## Al2Sn (Immm): volume per atom controlled by pressure

For Al2Sn (Immm), the pressure is sought at which the volume per atom equals 19.6 Å³ within 0.1 Å³. All runs use PET-OMAD-S in UPET 0.3.1. The data cover the settings 0, 1, 2, 3 and 4 GPa and no others.

At 0 GPa, the starting point, the result is 20.0 Å³. Given that pressure lowers the volume per atom, and that the present result is too high, the search continues with 1 GPa. The value there is 19.6 Å³. With that, the result lies within the tolerance, and the search stops after two runs.